Among 11 crystals of two elements, which one has a cohesive energy of 6.701 eV/atom to within 0.100 eV/atom? We calculate the cohesive energy with PBEsol in VASP, taking one candidate at a time. The crystal structures used here had been relaxed beforehand with r2SCAN. The mean atomic mass of each candidate is already known and is listed in the table below.

```
candidate,mean atomic mass (u)
AlN (zinc blende),20.49
InP (zinc blende),72.90
BaO (P6_3/mmc),76.66
MgTe (NiAs type),75.95
Al2O3 (Cmc2_1),20.39
CN (Pnnm),13.01
AlP (P4_2/mnm),28.98
AlN (NiAs type),20.49
SeO3 (R-3c),31.74
Li3As (Fm-3m),23.94
BaAs (P-6m2),106.13
```

To guide the choice, we rely on earlier results for crystals of two elements: in these, a higher mean atomic mass is mostly found together with a lower cohesive energy.

The first candidate is SeO3. Its cohesive energy is 3.555 eV/atom. Too low. Following the rule of thumb, we move to a lower mean atomic mass and calculate Al2O3 (20.39 u), which gives 6.528 eV/atom. We are below the target, so a crystal with a lower mean atomic mass comes next. For CN, with 13.01 u, the value is 6.633 eV/atom. With this value inside the tolerance, the search is complete after three runs, and this crystal is the one sought.